### Selecting among point defects in crystals that contain nitrogen by their defect formation energy

Among 15 point defects in crystals that contain nitrogen, we look for one with a defect formation energy of 2.61 eV, within 0.40 eV, calculating the defect formation energy with r2SCAN+rVV10 in the unnamed plane-wave code for one candidate at a time.

For reference, the table below lists the outward shift of the neighbours of each candidate, taken from earlier calculations.

| candidate | crystal structure | defect | mean outward shift of neighbours (Å) |
|---|---|---|---|
| Y3Sc4InN8 | Pmmm | N vacancy (next to 4 Sc and 2 Y), cell of 31 atoms | 0.082 |
| ZrTiN2 | P4/mmm | Ti vacancy, cell of 31 atoms | 0.129 |
| Sc3Ga2InN6 | P3m1 | Sc-on-In antisite, cell of 48 atoms | -0.033 |
| Al3Ga5N8 | P3m1 | Al-on-Ga antisite (site 5 of 5), cell of 48 atoms | -0.050 |
| ZrHfN2 | P4/mmm | N vacancy (next to 4 Hf and 2 Zr), +1% biaxial strain in the (001) plane, cell of 31 atoms | -0.017 |
| Al2GaInN4 | P-42m | In-on-Al antisite, cell of 32 atoms | 0.213 |
| Si3N4 | P6_3/m | Si vacancy, cell of 41 atoms | 0.114 |
| Ge2SiN4 | R3m | N vacancy (site 3 of 4), cell of 27 atoms | 0.009 |
| Ta5NbN6 | Pm | Nb-on-Ta antisite (site 3 of 5), cell of 24 atoms | 0.013 |
| WMo7N8 | Pmm2 | Mo vacancy (site 5 of 5), cell of 31 atoms | -0.001 |
| Ga3In2N5 | R3m | N vacancy (site 5 of 5), cell of 29 atoms | 0.019 |
| AlIn3N4 | P-43m | N vacancy, cell of 31 atoms | 0.001 |
| ScAlN2 | P4/mmm | Sc vacancy, cell of 63 atoms | 0.043 |
| TiNbCN | P-6m2 | N vacancy (next to 1 Nb and 4 Ti), cell of 35 atoms | 0.078 |
| ZrTiNbN3 | Imm2 | Zr-on-Nb antisite, cell of 30 atoms | -0.003 |

Earlier work on point defects in crystals that contain nitrogen shows that their outward shift of the neighbours and defect formation energy mostly rise together: a larger outward shift of the neighbours tends to mean a higher defect formation energy. This informs our choice. For the In-on-Al antisite in Al2GaInN4, the first candidate, we obtain 3.20 eV. Since the value is too high, the next candidate should have a smaller outward shift of the neighbours. We chose the Ti vacancy in ZrTiN2, with 0.129 Å, and found 2.75 eV. That result lies within the tolerance, which makes this crystal the one sought. The search took two runs in total.